This search looks for an elastic constant C11 of 217.12 GPa, within 3.00 GPa, among 9 crystals that contain molybdenum. Each candidate is calculated in turn with rev-vdW-DF2 in VASP.

The table gives the formation energy of the candidates, taken from earlier calculations.

```
candidate,structure,formation energy (eV/atom)
WMoS4,P-6m2,-1.0041
MoTe2,P6_3/mmc,-0.2561
CrMoS4,P-6m2,-0.9228
MoTeSe,P-6m2,-0.4415
CrMoSe4,P-6m2,-0.5781
WMoSe4,P-6m2,-0.6168
MoSe2,P6_3/mmc,-0.6825
W3MoTe3Se5,P3m1,-0.3784
WMoO4,P-6m2,-2.0744
```

In earlier results for crystals that contain molybdenum, a higher formation energy usually accompanies a lower elastic constant C11. Candidates are chosen with this in mind.

W3MoTe3Se5 is calculated first. The result is 166.79 GPa. The value lies below the target, so we move to a lower formation energy. WMoSe4 has −0.6168 eV/atom and gives 184.00 GPa. By a linear estimate, the target corresponds to a formation energy of about −1.0756 eV/atom. WMoS4, at −1.0041 eV/atom, is the nearest remaining choice. It yields 233.60 GPa. A straight line through the last two results puts the target at a formation energy of about −0.8754 eV/atom. Among the remaining candidates, CrMoS4 comes nearest, at −0.9228 eV/atom. It gives 215.56 GPa. It matches 217.12 GPa within the tolerance. The search ends after four runs.